The question here is at which biaxial strain in the (0001) plane the in-plane stress of WMoS4 (P-6m2) reaches 6.835 GPa, within 0.700 GPa. We answer it with PBE+D3(BJ) calculations in VASP. The choice is limited to -2.4, -1.2, +1.2 and +2.4 %. Runs at other settings are not possible.

The search begins at +1.2 %, with a result of 3.371 GPa. The result so far is too low, and more stretching needs more tensile stress. On that basis the search continues with +2.4 %, which returns 6.460 GPa. With this result inside the tolerance, the search is complete. It took two runs in total.